### Setting the minimum direct gap of Si5GeN8 (R-3m): a search over pressure

Target: a minimum direct gap of 2.941 eV for Si5GeN8 (R-3m), within 0.005 eV. Variable: pressure. Method: r2SCAN+rVV10 in VASP. The calculations use structures relaxed earlier with PBE. The available settings are limited to 0, 1.5, 3 and 6 GPa.

At 0 GPa the result is 2.889 eV. The first run used the setting at one end of the range, and its value came out too low. That leaves only the settings on one side, so 1.5 GPa is tried next. It gives 2.916 eV. The last two runs, joined by a straight line, put the target near 2.9 GPa. The run at 3 GPa, the closest setting available, gives 2.942 eV. The result lies within tolerance. Total: three runs.

Runs, in order of execution:

| pressure (GPa) | minimum direct gap (eV) |
|---|---|
| 0 | 2.889 |
| 1.5 | 2.916 |
| 3 | 2.942 |